## Finding the share of P replaced by N that gives Ga5As2P3 (R3m) its wanted lattice parameter a

For Ga5As2P3 (R3m), we search for the share of P replaced by N that brings the lattice parameter a to 6.3880 Å, within 0.0400 Å. Each run uses PET-OMat-S in UPET 0.3.1. Only the settings 0, 33.3, 66.7, 83.3 and 100 % are available for a run, and the search stays within them.

A first run at 83.3 % returns 6.2625 Å. Too low, and with only one run we cannot yet choose a direction. At 66.7 %, the second run yields 6.4004 Å. This lies within the tolerance, so the search stops after two runs.